Searching crystals of space group Amm2 for a target effective hole mass

We want a crystal with an effective hole mass of 1.575 mₑ, give or take 0.040 mₑ, from a set of 9 crystals of space group Amm2. Each candidate gets its own LAK calculation in VASP 6.6.1. The geometries used here had been relaxed with PBE first. Here is the band gap of each candidate, from earlier calculations.

```
candidate   band gap (eV)
Zr2TiPb3O9           3.23
Zr2HfPb3O9           3.26
KScTi2O6             3.10
KLaTi2O6             2.72
Ca3Ti2SnO9           3.01
GeSnO3               1.73
HfTiPb2O6            3.38
KTi2BiO6             3.12
NaLaHf2O6            4.47
```

For crystals of space group Amm2, the band gap and the effective hole mass have mostly moved in opposite directions in earlier results. So we pick candidates with that in mind.

First up is Zr2TiPb3O9, with an effective hole mass of 0.617 mₑ. The value falls short, so we pick KLaTi2O6, with a smaller band gap of 2.72 eV. Its result is 1.281 mₑ. Since the result is too low, we turn to GeSnO3, which has a smaller band gap (1.73 eV). It gives 1.570 mₑ. That fits the target of 1.575 mₑ. The crystal is found after three runs.